At which biaxial strain in the (0001) plane does the density of AlIn3O6 (R3) reach 6.49 g/cm³, within 0.01 g/cm³? Calculations with PBE in CP2K 2026.2 answer this. The data set covers -1.6, -0.8, 0, +0.8 and +1.6 % and no other settings.

At 0 %, the first run gives 6.43 g/cm³. So far the result is too low. We know that stretching a crystal usually lowers its density. This points to -0.8 %, which gives 6.49 g/cm³. This is within the tolerance. The search ends here.